**Setting the lattice parameter c of WSiO5 (I4mm) by pressure**

Using VASP at the PBEsol level, we searched for the pressure giving WSiO5 (I4mm) a lattice parameter c of 8.1678 Å, within 0.0400 Å. Only 0, 5, 10, 15 and 20 GPa can be used as settings for the runs.

At 20 GPa the result is 7.7895 Å. The current value is too low. As pressure usually shortens the lattice parameters, 15 GPa is the sensible next step, and it gives 8.0006 Å.

Linearly, the target should lie near 11.0 GPa. The closest setting available is 10 GPa, and it gives 8.1942 Å. With 8.1942 Å at 10 GPa, the target of 8.1678 Å is met after three runs.

Every run mentioned above appears in the table that follows, listed in order of calculation.

```
pressure (GPa)   c (Å)
20              7.7895
15              8.0006
10              8.1942
```